The aim is to identify which of 10 crystals that contain aluminium has a bulk modulus of 186.3 GPa, within 5.0 GPa. The bulk modulus is calculated for one candidate at a time with MACE-MPA-0 in MACE 0.3.16. The table below lists the volume per atom of the candidates, as determined in earlier calculations.

<table>
<tr><th>candidate</th><th>volume per atom (Å³)</th></tr>
<tr><td>ScAlO3 (Cc)</td><td>14.9</td></tr>
<tr><td>ScAlO3 (P4/mbm)</td><td>9.6</td></tr>
<tr><td>Lu4Al3GaO12 (R3)</td><td>11.3</td></tr>
<tr><td>Al4InAs2P3 (Imm2)</td><td>22.7</td></tr>
<tr><td>Al4Rh3 (Cm)</td><td>15.0</td></tr>
<tr><td>YScAl2O6 (Fm-3m)</td><td>9.9</td></tr>
<tr><td>Li4Al3GaO8 (C2)</td><td>11.1</td></tr>
<tr><td>AlGa4P5 (R3m)</td><td>20.9</td></tr>
<tr><td>Al2In2S3O3 (R3)</td><td>14.6</td></tr>
<tr><td>AlGaAg2S4 (I-4)</td><td>22.0</td></tr>
</table>

In earlier results for crystals that contain aluminium, the volume per atom and the bulk modulus mostly move in opposite directions: a larger volume per atom goes with a lower bulk modulus. This trend is used in selecting the next candidate.

Al4Rh3 was calculated first and yielded 101.4 GPa.

Being below the target, the result points to a smaller volume per atom. For ScAlO3 (P4/mbm) (volume per atom 9.6 Å³), the calculation gave 204.3 GPa.

As the last result is too high, Lu4Al3GaO12, with a larger volume per atom (11.3 Å³), was calculated next and gave 185.4 GPa.

With this result inside the tolerance, the search among the crystals was concluded after three runs.